Among 10 crystals with the zinc-blende structure, which one has a maximum zone-centre phonon frequency without LO shift close to 222.84 cm⁻¹? We accept anything within 10.00 cm⁻¹. Each run is an MS2 calculation in VASP. Earlier calculations already give the volume per atom for each candidate. The table shows them.

| candidate | volume per atom (Å³) |
|---|---|
| InN | 15.6 |
| GeSn | 28.6 |
| TiGe | 24.6 |
| GePb | 31.6 |
| InP | 25.7 |
| ScN | 14.7 |
| InAs | 28.4 |
| InSb | 34.7 |
| SiGe | 21.4 |
| SiPb | 30.2 |

We can lean on earlier results for crystals with the zinc-blende structure. In those, the maximum zone-centre phonon frequency without LO shift is mostly lower where the volume per atom is larger. So we pick candidates with that in mind. First up is InN, which gives 458.32 cm⁻¹. The result is too high, so the next volume per atom should be larger. InAs has 28.4 Å³. It gives 208.26 cm⁻¹. We fell short. So we pick InP, which has a smaller volume per atom of 25.7 Å³. The result is 308.43 cm⁻¹. Here is where the search ends. The results so far, together with the rule we searched by, put the wanted crystal at a volume per atom between 25.7 Å³ and 28.4 Å³. None of the untried candidates falls in that window. The closest we got was InAs, at 208.26 cm⁻¹. That took three runs in total.